# Searching among crystals of space group Cm for a given band gap

Task: among 13 crystals of space group Cm, find one with a band gap of 1.264 eV ± 0.050 eV. Each candidate is calculated separately with SCAN in VASP. The calculations use structures relaxed previously with r2SCAN.

Already available for every candidate is its mean atomic mass:

```
candidate,mean atomic mass (u)
Ga2InBi2As,124.5
Si7Sn,39.4
AlGa5In2As8,75.3
Cu4SiGeTe6,93.4
Ge2As2Te4S,93.1
Zr2Si2SO7,31.9
Zn5HgSe2S4,67.8
Zn5HgTe6,107.8
AlGa2In3P6,58.1
TaMo3CN,82.5
Si4Ge4SnPbC2,62.7
Al2In4Sb3As3,91.9
Hg2SeS,128.1
```

Guide for the choice: in earlier results for crystals of space group Cm, the band gap was mostly smaller where the mean atomic mass was higher. The calculation for Cu4SiGeTe6, the first candidate, yields 0.000 eV. Too low, so next comes a crystal with a lower mean atomic mass: Si4Ge4SnPbC2, at 62.7 u. It gives 0.000 eV. The result is below the target. We move to a lower mean atomic mass and take Zr2Si2SO7 (31.9 u), which gives 3.272 eV. The linear estimate is a mean atomic mass of about 50.8 u. Of the remaining candidates, AlGa2In3P6 comes closest with 58.1 u, and it gives 1.312 eV. This crystal matches the target value 1.264 eV, so the search stops after four runs.